To find the strain along [0001] under uniaxial stress that gives Zr2InC (P6_3/mmc) a volume per atom of 18.26 Å³ within 0.02 Å³, I ran PET-OMat-S calculations in UPET. The available settings for runs are -3, -2, -1 and 0 %, and no others.

The first setting is 0 %. The result is 18.51 Å³. The value so far is too high. Since stretching a crystal usually gives it more volume, the next run was -2 %, which gave 18.27 Å³. The result is within the tolerance. The search is finished after two runs.